This section records a search for the pressure that brings the maximum zone-centre phonon frequency without LO shift of HfTeSe (C2/m) to 218.0 cm⁻¹, with a tolerance of 0.8 cm⁻¹. All runs use r2SCAN+D3(BJ) in the unnamed plane-wave code. Calculations are available only at the following settings: 0, 2, 4 and 6 GPa.

A first calculation at 0 GPa gives 206.5 cm⁻¹. With the first value too low at an end of the available range, all remaining settings lie on one side of it. Next comes 2 GPa, at which the result is 212.2 cm⁻¹. A linear estimate from the last two runs puts the target at about 4.0 GPa. The closest setting available is 4 GPa, and it gives 217.8 cm⁻¹. That is close enough to 218.0 cm⁻¹, and no further runs are made. In total three runs were needed.